Calculations with PBEsol in VASP 6.6.1 are used to find a thickness of a film with (010) faces for TiSiGe (C2/c). At that setting, the density of states near the Fermi level should equal 0.776 states/eV per atom within 0.010 states/eV per atom. The choice of setting is limited. A run can be made at 4.2, 8.4, 12.5 and 16.7 Å only.

A first calculation at 12.5 Å yields 0.508 states/eV per atom.

So far the value is too low. To learn which way to go, we calculate at 16.7 Å as well. This gives 0.485 states/eV per atom.

The last step went the wrong way. The next run is at 8.4 Å, on the other side. It gives 0.577 states/eV per atom.

The direction was correct, yet the target was not reached. We continue to 4.2 Å. The result is 0.772 states/eV per atom.

The result is close enough to 0.776 states/eV per atom. The search is complete after four runs.